## Finding the right share of Se replaced by S for a chosen lattice parameter a in PbSe (rock salt)

At which share of Se replaced by S does the lattice parameter a of PbSe (rock salt) reach 6.1256 Å, within 0.0100 Å? Calculations with PBE in CP2K can answer this. Runs were possible at a fixed set of settings only. These were 0, 25, 50, 75 and 100 %.

The search begins at 75 %, with a result of 6.0984 Å. That is too low. One run does not show which way to go, so we try 100 %. It gives 6.0449 Å. That step went the wrong way. So we try 50 %, on the other side. It gives 6.1494 Å. The best the search can offer is 50 %, with 6.1494 Å. It is not within the tolerance. The target of 6.1256 Å lies between the results for the neighbouring settings 50 % and 75 %. On a straight line between those results, it would be reached at about 62 %.

Here are all the runs from this search, in the order they were carried out.

```
share replaced (%)	a (Å)
75	6.0984
100	6.0449
50	6.1494
```